Among 12 crystals of space group P-6m2, I'm looking for one whose elastic constant C11 comes to 197 GPa, within 10 GPa. Method: PET-OMat-S in UPET 0.3.1, one candidate per run. The table lists the mean nearest-neighbour distance of each candidate, known from previous calculations.

```
candidate    mean nearest-neighbour distance (Å)
Fe6Si2GeSn3                               2.4750
CsBa2PCl2                                 3.3415
Mg2TeSe                                   2.8566
ScTaMn4                                   2.5250
Hf6AlSiC4                                 2.3748
Al7Ag                                     2.8515
ZrTi6CrC4                                 2.2437
ZrTiCrC                                   2.3484
TiNi6SiGe5                                2.4304
K6AsP                                     3.3603
Ni2BiAs                                   2.4989
Co9Mo                                     2.4697
```

Among crystals of space group P-6m2, a larger mean nearest-neighbour distance has mostly gone with a lower elastic constant C11 in earlier results, so the search uses that as a guide. First candidate: Ni2BiAs. Its elastic constant C11 comes out at 145 GPa. That's too low, so next is a crystal with a smaller mean nearest-neighbour distance: ZrTiCrC, at 2.3484 Å. It gives 225 GPa. A linear estimate from the two most recent results suggests a mean nearest-neighbour distance of approximately 2.4011 Å. The nearest remaining candidate is Hf6AlSiC4, with 2.3748 Å, which yields 324 GPa. With Hf6AlSiC4, the result moved off target despite its mean nearest-neighbour distance. The search goes on. Result above target. Next candidate Fe6Si2GeSn3, whose mean nearest-neighbour distance of 2.4750 Å is larger. It gives 201 GPa. So this crystal is the one, and no further candidates need checking.